Looking for the biaxial strain in the (0001) plane that gives CoNiCu2 (P3m1) a mean nearest-neighbour distance of 2.474 Å (within 0.002 Å). Using PBE in VASP. We can compute at -3, -2, -1 and 0 % and at no other settings.

First run at 0 %: 2.485 Å.

So far the value is too high. We know that stretching a crystal usually moves its atoms apart. That points to −1 %, which gives 2.474 Å. This meets the target of 2.474 Å. Done after two runs.